We look among 9 crystals that contain tantalum for one whose elastic constant C44 is 81.11 GPa, to within 4.00 GPa. Each candidate is calculated separately with PET-OMAD-S in UPET.

Known formation energies of the candidates, from earlier calculations:

<table>
<tr><th>candidate</th><th>formation energy (eV/atom)</th></tr>
<tr><td>TaAgAs2 (R-3m)</td><td>-0.04</td></tr>
<tr><td>Ta3NbC4 (P4/mmm)</td><td>-0.68</td></tr>
<tr><td>TaAlRu2 (Heusler)</td><td>-0.71</td></tr>
<tr><td>Ti3Ta2Al11 (P4mm)</td><td>-0.35</td></tr>
<tr><td>TaNbP2 (P-6)</td><td>-0.43</td></tr>
<tr><td>Hf4TiTa5Si6 (P3)</td><td>-0.71</td></tr>
<tr><td>Ta5P6 (P6_3/mcm)</td><td>-0.63</td></tr>
<tr><td>Ta2C (CdI2 type)</td><td>-0.65</td></tr>
<tr><td>TaNbCu6S8 (P-42m)</td><td>-0.63</td></tr>
</table>

In earlier results for crystals that contain tantalum, formation energy and elastic constant C44 mostly move in opposite directions: a higher formation energy, a lower elastic constant C44. That tells us where to look.

We start with TaAlRu2, which gives 131.79 GPa.

Too high. So next a crystal with a higher formation energy: TaNbP2, whose formation energy is -0.43 eV/atom. It gives 81.58 GPa.

So this is the crystal we were looking for.